This report follows a search among 11 crystals that contain tantalum. The target is a Debye temperature of 588.18 K within 10.00 K, and we calculate each candidate with PET-OMat-S in UPET. Each candidate comes with a known mean atomic mass, listed below.

| candidate | structure | mean atomic mass (u) |
|---|---|---|
| TaAlCu2 | P4mm | 83.76 |
| TaFePb2O6 | P4/mmm | 74.72 |
| TaW2Mo | P4/mmm | 161.15 |
| TaVO4 | P2_1/c | 49.31 |
| Ta2Nb2WB5 | R-3m | 78.56 |
| Zr3Ta3NiGe2 | P-62m | 113.39 |
| Ta2OsW | Heusler | 183.99 |
| Ta2AlC | R3m | 100.22 |
| TiTa2Nb3C6 | Pm | 63.38 |
| TaNbN2 | Pbcm | 75.47 |
| TiTaAl2 | Pmmm | 70.70 |

For crystals that contain tantalum, earlier results show that the Debye temperature mostly falls as the mean atomic mass rises, with a higher mean atomic mass giving a lower Debye temperature. This steers the search. For TaW2Mo, the first candidate, we get 321.35 K. We are below the target and move to a lower mean atomic mass: TiTa2Nb3C6, at 63.38 u, yields 627.17 K. By linear estimate from the last two results, the target lies near a mean atomic mass of 75.85 u. The closest remaining candidate, TaNbN2 at 75.47 u, gives 586.48 K. This crystal is the one the search looks for, so it ends here.